I searched for the biaxial strain in the (001) plane at which the calculated volume per atom of CdSi2SnO7 (C2) equals 12.21 Å³ within 0.02 Å³. All runs used PBE in VASP 6.6.1. I could run the calculations only at the following settings: -1.5, -0.75, 0, +0.75 and +1.5 %.

At 0 %, the first calculation yielded 12.39 Å³.

The last result was too high, and because stretching a crystal usually gives it more volume, the following run used -1.5 %. It returned 12.21 Å³. Since this value lies within the tolerance, no further runs were needed, and the search took two runs in total.